**Selection of a crystal from crystals of space group Cm for a set band gap**

Among 11 crystals of space group Cm, a crystal with a band gap of 1.0 eV, to within 0.1 eV, was sought. Candidates were calculated one after another with LDA, using GPAW. Before these calculations, the structures were relaxed with PBEsol.

For all candidates, the mean atomic mass was available beforehand. The values are listed below.

| candidate | mean atomic mass (u) |
|---|---|
| TaNbP2 | 84 |
| Al5GaP6 | 33 |
| Si5Ge3 | 45 |
| AlSb | 74 |
| Ge2BiSbTe2Se3 | 108 |
| Si3GeSnC3 | 39 |
| AlGa4InN6 | 42 |
| Tl3AsSe2S | 125 |
| Sc3AlInN5 | 35 |
| GaAl3N4 | 26 |
| GaIn2N3 | 57 |

In earlier results for crystals of space group Cm, crystals whose mean atomic mass was higher mostly had a smaller band gap. Candidates were chosen with this in mind. The search began with Si3GeSnC3, which gave a band gap of 0.0 eV. Being too low, the result led to the choice of GaAl3N4, a crystal with a lower mean atomic mass of 26 u, which yielded 3.6 eV. A straight line through the last two results put the target at a mean atomic mass of about 35 u. Of the candidates left, Sc3AlInN5 came nearest, at 35 u, and it gave 1.1 eV. The value agreed with the target of 1.0 eV, so this crystal was taken as the one sought.